At which biaxial strain in the (010) plane does the band gap of YSc2In3N6 (C2/m) come to 1.78 eV, within 0.01 eV? This is determined below with PBE in VASP 6.6.1. The calculations were carried out on structures that had already been relaxed with PBEsol. The settings considered here are restricted to 0, +0.5, +1 and +1.5 %.

An initial run is made at +0.5 % and results in 1.86 eV.

As the value lies above the target and one run alone does not indicate the trend, +1 % is tried next, giving 1.78 eV.

With this value, the target of 1.78 eV is met within the tolerance, so the search was ended after two runs.